**Matching a desired substitution energy within point defects in crystals that contain tantalum**

This search goes through 12 point defects in crystals that contain tantalum to find a substitution energy of 1.4 eV within 0.2 eV. The calculations use PBEsol in VASP, one candidate at a time. The table below gives the distance to the site's neighbours of each candidate. All values come from earlier calculations.

```
candidate   crystal structure                                                               defect  mean distance to neighbours (Å)
Zr3TaAl2C2               P3m1                                            B-doped, cell of 32 atoms                            2.305
Ta6SnPb                  Pm-3                                           Ge-doped, cell of 32 atoms                            2.855
Zr2TaNbN4                Pmm2                                           Ti-doped, cell of 32 atoms                            2.186
Ta3Nb                   Fm-3m                                           Ti-doped, cell of 32 atoms                            2.839
YTaO4                    P2/c                                            W-doped, cell of 24 atoms                            2.005
HfTa2C3                I4/mmm                                           Mn-doped, cell of 30 atoms                            2.183
Ta2NbN3                   P-6                                           Zr-doped, cell of 36 atoms                            2.098
TiTaSi2                 P-6m2                                           Al-doped, cell of 36 atoms                            2.791
TaN                 NiAs type  C-doped, −1.5% biaxial strain in the (0001) plane, cell of 36 atoms                            2.208
TaNb2CN2                P-6m2                                           Mo-doped, cell of 24 atoms                            2.213
Ti2TaNbRu4               R-3m                                           Zr-doped, cell of 32 atoms                            2.719
TaSiC2                 P6_3mc                                           In-doped, cell of 32 atoms                            2.172
```

Among point defects in crystals that contain tantalum, a larger distance to the site's neighbours mostly goes with a lower substitution energy. This is known from earlier results. We use it to choose the next candidate.

For Ti-doped Ta3Nb, the first candidate, the substitution energy is 0.2 eV. Since the value is too low, Zr-doped Ti2TaNbRu4 is taken next for its smaller distance to the site's neighbours of 2.719 Å. The result is -0.9 eV. The result for Zr-doped Ti2TaNbRu4 moved away from the target, against the rule of thumb. The distance to the site's neighbours is therefore not all that counts. Since the value is too low, B-doped Zr3TaAl2C2 is taken next for its smaller distance to the site's neighbours of 2.305 Å. The result is 1.5 eV. The result agrees with the target of 1.4 eV within the tolerance. This crystal is the one looked for.